The task is to find the pressure that brings the volume per atom of AlCoCu (Imma) to 12.6 Å³, within 0.1 Å³, using MACE-MPA-0 in MACE 0.3.16. Our options for the calculation are 0, 4, 8 and 12 GPa. Any answer has to be one of these.

Our first run is at 8 GPa, and it returns 12.0 Å³. With the value too low, and given that pressure lowers the volume per atom, the next setting to try is 4 GPa. It gives 12.3 Å³. Drawing a straight line through these two points, the target falls at roughly 0.0 GPa. We go to 0 GPa, the closest setting we can use, and get 12.6 Å³. So we are within the tolerance of the target and can stop here.

Here are all the runs from above, listed in the order they were done.

| pressure (GPa) | volume per atom (Å³) |
|---|---|
| 8 | 12.0 |
| 4 | 12.3 |
| 0 | 12.6 |